We look for an electron affinity of 3.76 eV, within 0.04 eV, among 11 films that contain phosphorus, calculating one candidate at a time with PBE+D3 in SIESTA 5.4.2. The crystal structures were relaxed beforehand with another method, PBE.

Earlier calculations give the band gap of each candidate:

```
candidate	crystal structure	film	band gap (eV)
InBSbP(11-20)	P3m1	7.9 Å	0.861
Al2AsP(11-20)	P3m1	9.9 Å	1.707
GaP(110)	zinc blende	7.8 Å	1.294
AlIn4As4P(11-20)	R3m	8.6 Å	1.154
AlGa4P5(100)	I-4	17.4 Å	1.191
Al5As4P(11-20)	R3m	4.0 Å	2.063
GaIn2P3(100)	I-4m2	6.1 Å	0.544
ZnGeP2(110)	I-42d	7.8 Å	0.720
GaAlP2(010)	Pmc2_1	20.2 Å	1.373
Al3As2P(11-20)	P3m1	4.0 Å	2.102
Ga5As3P2(11-20)	R3m	6.0 Å	0.431
```

In earlier results for films that contain phosphorus, the electron affinity mostly falls as the band gap rises, so a larger band gap points to a smaller electron affinity. This guides our choice.

Candidate one is GaP(110), and its electron affinity is 3.93 eV.

Since the value is too high, the next candidate has a larger band gap: Al2AsP(11-20) with 1.707 eV, giving 3.75 eV.

That is close enough to the target of 3.76 eV, so this crystal is the answer.